Search over biaxial strain in the (001) plane for a target density of KLaTi2O6 (Amm2)

The aim was to find the biaxial strain in the (001) plane at which the density of KLaTi2O6 (Amm2) reached 4.906 g/cm³, within 0.009 g/cm³. This was determined by calculations with MACE-MPA-0 in MACE 0.3.16. The calculations were restricted to -1.5, -0.75, 0, +0.75 and +1.5 %, and no other settings were available.

The first run, at 0 %, gave 5.001 g/cm³. The current value was too high, and because stretching a crystal usually lowers its density, the search turned to the side this implied. At +1.5 % the result was 4.903 g/cm³. This value satisfied the tolerance set for the target, and the search finished after two runs in total. Interpolation between the runs indicated that exactly 4.906 g/cm³ would be reached at about +1.454 %.